Finding the right thickness of a film with (110) faces for a target minimum direct gap of CdS (zinc blende)

Using r2SCAN in GPAW 26.7.0, we search for the thickness of a film with (110) faces that gives CdS (zinc blende) a minimum direct gap of 2.12 eV, within a tolerance of 0.01 eV. Keep in mind that the runs are limited to 6.2, 8.2, 10.3 and 12.4 Å.

The first run, at 10.3 Å, gives 1.95 eV. This lies below the target. To see which way the value moves, we run at 6.2 Å as well and get 2.12 eV. This is within the tolerance, and no further runs are needed.